We set out to find which strain along [001] under uniaxial stress gives TiRu2WO8 (P2/m) a uniaxial stress of −1.7 GPa, within 0.2 GPa, by calculating with r2SCAN in VASP 6.6.1. The choice is limited, as the calculations can be carried out only at -1.5, -0.75, +0.75 and +1.5 %.

A first calculation at −0.75 % comes out at −0.9 GPa. At this point the value is too high. It is well established that more stretching needs more tensile stress, so −1.5 % is the sensible next step. It gives −1.7 GPa. That is within the tolerance, so the search stops here.